# Identifying a crystal with a specified volume per atom among crystals of space group Cmmm

The aim was to find which of 11 crystals of space group Cmmm has a volume per atom of 15.50 Å³, within 0.30 Å³. Candidates were calculated one after another using PBEsol in VASP 6.6.1. For all candidates, the mean atomic mass is known in advance, as listed below.

```
candidate  mean atomic mass (u)
AuRh3                       126
Cd3HgS4                      83
Mg3CdF8                      28
MgMnF4                       26
VRuO4                        36
NbMoSi4                      50
Zr2InNiAu                   111
TiTaAl6                      49
NaLiTa2S6                    58
HfNb3O8                      49
HfNb3S8                      59
```

For crystals of space group Cmmm, earlier results indicate that the volume per atom is mostly larger where the mean atomic mass is higher. The choice of candidates follows this trend.

The first candidate was HfNb3S8, with a volume per atom of 20.32 Å³. The value was too high. The next candidate, MgMnF4, has a lower mean atomic mass of 26 u, and it gave 11.96 Å³. A linear estimate from the last two results places the target near a mean atomic mass of 40 u. The closest remaining candidate is VRuO4 (36 u), which gave 9.89 Å³. Contrary to the rule of thumb, VRuO4 moved the result away from the target. Factors other than the mean atomic mass must also play a part. With the result below the target, we turned to NaLiTa2S6, whose mean atomic mass of 58 u is higher. It yielded 19.65 Å³. With the result above the target, we turned to TiTaAl6, whose mean atomic mass of 49 u is lower. It yielded 15.59 Å³. It is therefore the crystal that was looked for. The search required five runs.